To find where the minimum direct gap of ZrTiO4 (I-4m2) comes to 2.40 eV, within 0.01 eV, we vary the biaxial strain in the (001) plane and calculate each setting with PBE in VASP. We can compute the crystal only at 0, +1.5, +3 and +4.5 %.

At 0 %, the calculation returns 2.48 eV.

The search starts at an extreme setting, and the value there is too high. That leaves only one direction to go. Setting +3 % comes next and yields 2.35 eV.

Drawing a straight line through the two latest points puts the target near +1.8 %. At +1.5 %, the nearest setting we can use, the value is 2.40 eV.

This result lies close enough to the target of 2.40 eV, and the search ends after three runs.